This section determines the pressure required for MoC (WC type) to reach a Young's modulus of 639.4 GPa within 2.0 GPa. All runs were performed in VASP 6.6.1 at the PBEsol level. Only the settings 0, 2.5, 5 and 10 GPa can be used for the runs.

An initial calculation at 0 GPa resulted in 627.6 GPa. A value that was too low was obtained with the first run, which used an extreme setting. Settings on one side only are left to be tried. 5 GPa was run next and yielded 650.1 GPa. From a straight line through the last two points, the target is expected at approximately 2.6 GPa, so the nearest available setting, 2.5 GPa, was used next, giving 639.0 GPa. The required value of 639.4 GPa is reproduced within the tolerance. No further settings were tried.

A complete list of the runs, in the order in which they were performed, is given in the table below.

```
pressure (GPa)  Young's modulus (GPa)
0                               627.6
5                               650.1
2.5                             639.0
```